We look for a crystal among 12 crystals of space group I-4m2 whose minimum direct gap is 0.885 eV, to within 0.080 eV. Each candidate is calculated in turn with HSE06, using PySCF. Structural relaxation had been done separately, with PBEsol, prior to the calculations reported here. The mean atomic mass of each candidate is already known and is listed in the following table.

| candidate | mean atomic mass (u) |
|---|---|
| In3SbP2 | 88.0 |
| Al2InAsP2 | 50.9 |
| LaAlS3 | 52.4 |
| Cd3Te2Se | 111.9 |
| Al3AsP2 | 36.3 |
| In2BP3 | 55.6 |
| Al2InP2N | 40.8 |
| Y2TeSe2 | 92.7 |
| Al2InP3 | 43.6 |
| Cd2HgTe3 | 134.7 |
| Al2InAs3 | 65.6 |
| LaAlSe3 | 80.6 |

Among crystals of space group I-4m2, a higher mean atomic mass has mostly gone together with a smaller minimum direct gap in earlier results. The search uses this as a guide.

For Al2InAs3, the first crystal calculated, the result is 1.828 eV.

Since the value is too high, the next candidate is Cd3Te2Se, with a higher mean atomic mass of 111.9 u. Its result is 1.212 eV.

The result lies above the target. We therefore move to a higher mean atomic mass and calculate Cd2HgTe3 (134.7 u), which yields 0.847 eV.

This is the crystal that was looked for, so the search ends here.